### Finding the biaxial strain in the (110) plane that gives C (diamond) the desired minimum direct gap

At which biaxial strain in the (110) plane does the minimum direct gap of C (diamond) come to 7.31 eV, within 0.04 eV? The question was answered with G0W0@PBE calculations carried out in VASP 6.6.1. Before these calculations, all structures were relaxed with PBE. Runs are available at 0, +1, +2 and +3 % and at no other settings, which means the setting in question can only be one of these.

The initial run is made at +1 % and gives 7.04 eV. Since the value is too low and one run cannot indicate the direction, a second calculation is carried out at 0 %, with a result of 7.33 eV. This satisfies the tolerance, and the search is complete.